The question addressed here is at which biaxial strain in the (001) plane the in-plane stress of HfNbO4 (P-4m2) equals -11.82 GPa to within 1.00 GPa. Calculations with PET-MAD-S 1.6 in UPET are used to answer it. The available runs are restricted to the settings -2, -1, +1 and +2 %.

A first calculation at -1 % gives -5.97 GPa.

As the current value is too high and more stretching needs more tensile stress, the search moves to -2 %. The result there is -12.29 GPa.

The result agrees with the target of -11.82 GPa within the tolerance, so no further run is needed.